The question addressed was at what share of Mo replaced by W the maximum zone-centre vibration frequency of MoTe2 (single layer) would be 308.82 cm⁻¹, with a tolerance of 2.00 cm⁻¹. It was answered by a series of Stillinger-Weber calculations in LAMMPS 22 Jul 2025. Runs were possible only at the following settings: 0, 25, 50, 75 and 100 %.

Starting at 50 %, the calculation gave a value of 315.22 cm⁻¹. This was higher than the target. A single result did not show in which direction to move, so the calculation was repeated at 100 %, which gave 263.75 cm⁻¹.

As the target was between the results obtained at 50 % and 100 %, the setting 75 % was tried next, giving 304.05 cm⁻¹. The search therefore found no suitable setting. Of the two neighbouring settings 50 % and 75 %, whose results lay on either side of the target of 308.82 cm⁻¹, 75 % was closer, with 304.05 cm⁻¹. Linear interpolation gave an estimate of about 64 %.